**Selecting from films that contain strontium by surface energy**

The aim is to find, among 11 films that contain strontium, a crystal whose surface energy is 0.684 J/m² within 0.030 J/m². Each candidate is calculated in turn with PBEsol in VASP.

Earlier calculations give the mean nearest-neighbour distance of each candidate, as listed below.

```
candidate        crystal structure    film  mean nearest-neighbour distance (Å)
SrCl2(010)                    Pnnm  10.0 Å                               2.8232
SrLaGaO4(100)                 I4mm   9.6 Å                               2.0944
SrS(001)                 rock salt  12.0 Å                               2.9528
SrCaO2(11-20)                P-6m2   5.1 Å                               2.2376
SrIn2Pt(001)                  Cmcm   3.9 Å                               2.8241
SrCa4S5(11-20)                R-3m   4.0 Å                               2.6509
Sr3P4(010)                    Fdd2   4.3 Å                               2.5660
SrAl2Si2(11-20)              P-3m1   6.3 Å                               2.6062
SrZrO3(001)                   Pnma   8.6 Å                               2.1145
Sr4MgZnN4(100)                Cmmm  10.8 Å                               2.1542
SrCu2Sb2(100)               P4/nmm   6.8 Å                               2.7288
```

Within films that contain strontium, mean nearest-neighbour distance and surface energy mostly move in opposite directions in earlier results, with a larger mean nearest-neighbour distance giving a lower surface energy. This guides which candidate comes next. SrS(001) comes first. Its surface energy is 0.439 J/m². The value falls short, so the next candidate has a smaller mean nearest-neighbour distance: SrCu2Sb2(100) (2.7288 Å), giving 0.700 J/m². Its result matches the target of 0.684 J/m² within the tolerance, and the search stops after two runs.